We sought which of 11 films that contain silicon has a work function of 4.02 eV, within 0.05 eV, calculating the work function one candidate at a time with revPBE in SIESTA. The following table collects the mean nearest-neighbour distances of the candidates, which are known from earlier calculations.

```
candidate       crystal structure                     film  mean nearest-neighbour distance (Å)
Ni3PtSi4(001)                   –  11 Å, Pt at the surface                                 2.32
TiVSi4(010)                  Amm2                    6.9 Å                                 2.47
Pt2Si(100)                 I4/mmm                    9.9 Å                                 2.48
ZrCo2Si2(100)              I4/mmm                    7.4 Å                                 2.36
NiSi(001)                       –  11 Å, Ni at the surface                                 2.30
Ni3PdSi4(001)                   –  11 Å, Pd at the surface                                 2.32
CaSi2(10-11)                 R-3m                   16.1 Å                                 2.63
Nb2W2MoSi(010)                  –   9 Å, Si at the surface                                 2.70
HfNi2Si2(100)              I4/mmm                    3.8 Å                                 2.36
Y2AlSi2Sn(010)               C2/m                    4.2 Å                                 2.69
TiSi(010)                    Cmmm                    8.3 Å                                 2.65
```

Earlier results for films that contain silicon show that those with a larger mean nearest-neighbour distance mostly have a smaller work function. This guides the choice among the candidates.

1. Calculated first, TiVSi4(010) has a work function of 4.21 eV.
2. As the result is too high, Pt2Si(100) was taken next because of its larger mean nearest-neighbour distance, 2.48 Å, and it gives 4.90 eV.
3. This result for Pt2Si(100) goes against the rule of thumb, moving away from the target, and so the mean nearest-neighbour distance cannot be all that matters. With the result above the target, we turned to Nb2W2MoSi(010), whose mean nearest-neighbour distance of 2.70 Å is larger, and found 4.05 eV.

Since this lies within the tolerance, this crystal is the one that was looked for, and three runs were needed in all.